Suppose we need a crystal with a formation energy of -0.2331 eV/atom, within 0.0500 eV/atom, from a set of 9 crystals of three elements. Calculations with r2SCAN in VASP are done for one candidate after another.

The mean atomic mass of each candidate is already known and is listed below.

| candidate | mean atomic mass (u) |
|---|---|
| ZrHfSi2 (Pmmm) | 81.5 |
| Na3BiO4 (P2/c) | 42.7 |
| MgAl2O4 (I4/mmm) | 20.3 |
| CoNiSi4 (P4/mmm) | 38.3 |
| Si5Ge6Sn3 (R3m) | 66.6 |
| Ta2Nb4C3 (Cm) | 85.5 |
| Ga2SbAs (Cm) | 84.0 |
| MnCd3S4 (Pmm2) | 65.1 |
| Hf3Si3As8 (Imm2) | 87.1 |

Earlier results for crystals of three elements show that those with a higher mean atomic mass mostly have a higher formation energy. This guides the choice of the next candidate. We begin with ZrHfSi2, which gives -0.5020 eV/atom. This is too low, so we turn to a crystal with a higher mean atomic mass: Hf3Si3As8, with 87.1 u. It gives -0.2667 eV/atom. That settles the search: this crystal is the one that was looked for.